Locating the pressure that sets the lattice parameter a of GaIn3Pt2 (P-4m2)

The aim was to find the pressure that brings the lattice parameter a of GaIn3Pt2 (P-4m2) to 4.399 Å, within 0.003 Å. The calculations used PET-OMAD-S in UPET 0.3.1. No setting other than 0, 1.5, 3 and 4.5 GPa is accessible to the calculations.

We started at 1.5 GPa and obtained 4.416 Å. So far the result is too high. It is known that pressure usually shortens the lattice parameters. The search therefore moves to 3 GPa. There the value is 4.397 Å. This meets the tolerance. In total, the search required two runs. Interpolating between the runs, exactly 4.399 Å would be reached at about 2.84 GPa.